**Zr2HfO6 (I4/mmm): finding the pressure that gives the wanted mean nearest-neighbour distance**

At which pressure does the mean nearest-neighbour distance of Zr2HfO6 (I4/mmm) come to 2.2152 Å, within 0.0009 Å? We run BLYP calculations in VASP to find out. At present the workflow accepts just the settings 0, 1.5, 3, 4.5 and 6 GPa.

The first run, at 0 GPa, gives 2.2289 Å. The result so far is too high. Since pressure usually brings the atoms closer together, the search moves to 3 GPa, which gives 2.2195 Å. Drawing a straight line through the last two results, we expect the target at about 4.4 GPa. The closest setting we can use is 4.5 GPa, which gives 2.2150 Å. This is within the tolerance, so the search ends.